I looked for one of 14 crystals of space group P4/mmm with a formation energy of -3.0145 eV/atom within 0.1000 eV/atom, calculating the candidates one by one with PBEsol in VASP. From earlier calculations, the mean nearest-neighbour distance of each candidate is as follows:

| candidate | mean nearest-neighbour distance (Å) |
|---|---|
| La2MnAlO6 | 2.05 |
| CoRu | 2.54 |
| HfNbC2 | 2.26 |
| La6MgAl | 3.46 |
| LaLuSc2O6 | 2.15 |
| ZnHg3Te3Se | 2.93 |
| BaEuHf2O6 | 2.23 |
| Li3Sb | 2.93 |
| TiMoN2 | 2.12 |
| BaSrPb2O6 | 2.30 |
| Ag6AsP | 2.84 |
| SiSnSb2 | 3.05 |
| TaMoC2 | 2.20 |
| MgGaHC | 2.19 |

Within crystals of space group P4/mmm, earlier results point to a higher formation energy for those with a larger mean nearest-neighbour distance in most cases, so I used that as a guide.

1. First up was Ag6AsP, at 0.1139 eV/atom.
2. With the result too high, I turned to La2MnAlO6, which has a smaller mean nearest-neighbour distance (2.05 Å), and obtained -3.0620 eV/atom.

This crystal fits the target, so no further candidates needed checking.